## Tuning the volume per atom of MgZnO2 (P4/mmm) through the strain along [110] under uniaxial stress

To find the strain along [110] under uniaxial stress at which MgZnO2 (P4/mmm) has a volume per atom of 9.23 Å³, within 0.01 Å³, a series of rigid-ion Morse calculations was run in LAMMPS 22 Jul 2025. Only the settings -3, -1.5, 0, +1.5 and +3 % were available for the runs.

We start at -3 %, where the calculation yields 9.17 Å³. At this point the result is too low. It is known that stretching a crystal usually gives it more volume. This points the search toward 0 %, where the value is 9.29 Å³. A straight line through the last two runs reaches the target at about -1.5 %. The nearest available setting is -1.5 %, which gives 9.23 Å³. Since this falls within the tolerance, the search is finished.